## TiVSiGe (Pm): density against biaxial strain in the (010) plane

At which biaxial strain in the (010) plane does the density of TiVSiGe (Pm) reach 5.84 g/cm³, to within 0.01 g/cm³? Calculations with PBEsol in the unnamed plane-wave code answer this. Runs are possible only at -1.6, -0.8, 0, +0.8 and +1.6 %.

At 0 %, the first calculation gives 5.87 g/cm³.

So far the result is too high. It is known that stretching a crystal usually lowers its density. The search therefore moves to +0.8 %, which gives 5.82 g/cm³. No available setting reaches 5.84 g/cm³ within the tolerance. The target sits between the neighbouring settings 0 % and +0.8 %, and a straight line between their results meets it at about +0.48 %. The nearer of the two is +0.8 %, which gives 5.82 g/cm³.